Finding the strain along [110] under uniaxial stress at which FeNi (P4/mmm) reaches a target mean nearest-neighbour distance

At which strain along [110] under uniaxial stress does the mean nearest-neighbour distance of FeNi (P4/mmm) reach 2.4108 Å, within 0.0008 Å? This section answers the question with LDA calculations in VASP 6.6.1. Calculations are available only at -3, -2, -1 and 0 %.

The initial run is made at 0 % and gives 2.4272 Å. So far the value is too high. It is known that stretching a crystal usually moves its atoms apart. The next run accordingly used -1 % and obtained 2.4213 Å. A straight line through the last two runs reaches the target at about -2.8 %. The nearest available setting is -3 %, which gives 2.4108 Å. The result is close enough to 2.4108 Å to lie within the tolerance, so the search stops here.